Using CHGNet 0.3.0 in the chgnet package, I search for the strain along [001] under uniaxial stress at which the transverse strain of Cd3Br2Cl2F2 (Fmmm) equals −0.27 %, within 0.03 %. For this question, I am limited to -1, -0.5, +0.5 and +1 %.

I begin at −1 %, which gives 0.29 %. My result is too high at this point. Since a crystal that is stretched in one direction usually shrinks across it, the next setting should be +0.5 %. It gives −0.14 %.

A linear estimate based on the last two runs gives about +0.95 %. Since +1 % is the nearest setting available, I run it and find −0.29 %. This is within the tolerance, so the search ends here.